The question is at which share of As replaced by P the mean nearest-neighbour distance of Al2SbAs (R3m) reaches 2.51 Å, within 0.01 Å. We answer it with PET-MAD-S 1.6+D3(BJ) calculations in UPET 0.3.1. No settings other than 0, 33.3, 66.7 and 100 % can be used for a run.

The first run, at 66.7 %, gives 2.46 Å.

The result lies below the target. Since one run gives no direction, we probe at 0 % and get 2.51 Å.

The result is within the tolerance, which completes the search. In total we made two runs.